The task is to find, among 9 crystals of space group Cmmm, a crystal whose band gap is 0.8 eV. A deviation of 0.1 eV is allowed. The calculations use LDA in GPAW 26.7.0 with local orbitals, one crystal after another. Before these calculations, the structures had been relaxed with PBE+D3(BJ).

We start from the mean atomic mass, which is known for all candidates:

```
candidate  mean atomic mass (u)
SnBr2F2                      63
AlAuH4                       38
InAuH4                       53
GaAuH4                       45
LiGaBr4                      66
LiInBr4                      74
HfBr2F2                      75
ScAuH4                       41
LiScBr4                      62
```

Among crystals of space group Cmmm, a higher mean atomic mass mostly goes with a larger band gap. This is known from earlier results, and it guides our choice. The search begins with LiInBr4, which gives 1.1 eV. The value is above the target. The next candidate should have a lower mean atomic mass. We take LiGaBr4, whose mean atomic mass is 66 u. The result is 0.8 eV. This is the crystal sought. We found it after two runs.